# Minimum direct gap of AlGa4P5 (R3m) as a function of shear strain between [11-20] and [1-100]

At which shear strain between [11-20] and [1-100] does AlGa4P5 (R3m) attain a minimum direct gap of 1.697 eV, to within 0.020 eV? This was determined from vdW-DF-C09 calculations performed with SIESTA. Calculations are available only at the following settings: 0, +2.25, +4.5 and +6.75 %.

The first run, at +6.75 %, gives 1.370 eV. A value below the target at the limiting setting restricted the search to the settings on the opposite side. Accordingly, +4.5 % was chosen for the second run, and it gave 1.497 eV. Drawing a straight line through the two most recent runs gives an estimate of about +1.0 %. The nearest setting available is 0 %, which yields 1.690 eV. This lies within the tolerance of the target value, and the search therefore stops here.